Screening crystals that contain vanadium for a crystal with a given formation energy

We screen 14 crystals that contain vanadium for a formation energy of -0.442 eV/atom, allowing 0.100 eV/atom, with sequential PBEsol calculations in the unnamed code.

Earlier calculations provide the mean nearest-neighbour distance of each candidate, listed in the following table.

| candidate | structure | mean nearest-neighbour distance (Å) |
|---|---|---|
| VBe3O4 | Pm-3m | 1.938 |
| V2CoNi2Si4 | P3m1 | 2.324 |
| VMn | CsCl type | 2.457 |
| LaVMo2 | P2/m | 2.598 |
| VGa3O7 | R3m | 1.798 |
| Ti2VC3 | Immm | 2.103 |
| ErV | WC type | 2.981 |
| TaVC | P3m1 | 2.077 |
| Hf3VO8 | P-4m2 | 2.021 |
| CsVF4 | P-62m | 2.108 |
| La2NbVO8 | I-4 | 1.902 |
| NbVN | P3m1 | 2.045 |
| VW2N3 | P-6m2 | 2.125 |
| Ca3VS4 | Pm-3m | 2.734 |

Among crystals that contain vanadium, earlier results indicate that the mean nearest-neighbour distance and the formation energy mostly rise together, with a larger mean nearest-neighbour distance pointing to a higher formation energy. This guides the search.

1. Our first calculation, for NbVN, gives -0.949 eV/atom.
2. To bring the value up, we move to VW2N3, which has a larger mean nearest-neighbour distance (2.125 Å). Its result is -0.687 eV/atom.
3. Since the result is too low, the next candidate has a larger mean nearest-neighbour distance. V2CoNi2Si4 (2.324 Å) gives -0.261 eV/atom.

The results to date and the search rule narrow the mean nearest-neighbour distance of the wanted crystal to the range from 2.125 Å to 2.324 Å. No candidate that we have not yet tried falls within it, so the search stops after three runs. The closest value comes from V2CoNi2Si4, at -0.261 eV/atom.